A search is made among 12 crystals that contain lead for a density of states near the Fermi level of 0.469 states/eV per atom, within 0.020 states/eV per atom. One candidate at a time is calculated, with r2SCAN+rVV10 in VASP.

Values of mean nearest-neighbour distance from earlier calculations are given for each candidate in the table below.

| candidate | mean nearest-neighbour distance (Å) |
|---|---|
| PbSb (P4/mmm) | 3.1154 |
| BaPbO3 (cubic perovskite) | 2.3258 |
| NbFePb2O6 (P4/mmm) | 2.1161 |
| PtPb (NiAs type) | 2.7978 |
| SiPbC2 (Pmm2) | 1.8894 |
| GePb2C2 (R3m) | 2.2173 |
| CdPbSe2 (P4mm) | 2.7742 |
| RhPb (NiAs type) | 2.7455 |
| SiSn2Pb (R3m) | 2.6836 |
| BaPbBi2 (P4/mmm) | 3.5914 |
| PtPb2 (P-3m1) | 2.7854 |
| Na2InPb (F-43m) | 3.2632 |

The choice was guided by earlier results for crystals that contain lead: where the mean nearest-neighbour distance is larger, the density of states near the Fermi level is mostly higher as well.

CdPbSe2 is calculated first. Its density of states near the Fermi level comes out as 0.117 states/eV per atom. Below target, so the next candidate has a larger mean nearest-neighbour distance: BaPbBi2 at 3.5914 Å, giving 0.605 states/eV per atom. Linear estimate: a mean nearest-neighbour distance of about 3.3637 Å. Nearest remaining candidate: Na2InPb, at 3.2632 Å. Result: 0.593 states/eV per atom. Too high. Next comes PtPb, whose mean nearest-neighbour distance is smaller (2.7978 Å). Result: 0.457 states/eV per atom. With this, a crystal matching the target of 0.469 states/eV per atom is identified. The search ends here.